The task is to find, among 9 crystals with the wurtzite structure, a crystal whose density is 7.8 g/cm³, with a tolerance of 0.1 g/cm³. Each candidate is calculated in turn using PBE+D3(BJ) in VASP.

As a guide, the table below shows the mean atomic mass of each candidate, known beforehand.

| candidate | mean atomic mass (u) |
|---|---|
| BN | 12.41 |
| AlN | 20.49 |
| HgSe | 139.78 |
| AgI | 117.39 |
| ZnO | 40.69 |
| BeO | 12.51 |
| InN | 64.41 |
| GeC | 42.32 |
| BeTe | 68.31 |

The choice is guided by earlier results for crystals with the wurtzite structure, in which those with a higher mean atomic mass mostly have a higher density as well. For the first candidate, InN, the density comes out at 6.8 g/cm³. The result is below the target. We therefore move to a higher mean atomic mass and take BeTe (68.31 u), which gives 5.2 g/cm³. Here the rule of thumb fails, as BeTe is further from the target. Since mean atomic mass is not all that counts, we proceed with the search. As the result lies below the target, the next choice is HgSe, with a higher mean atomic mass of 139.78 u. It gives 7.8 g/cm³. This crystal meets the requirement, and the search is complete.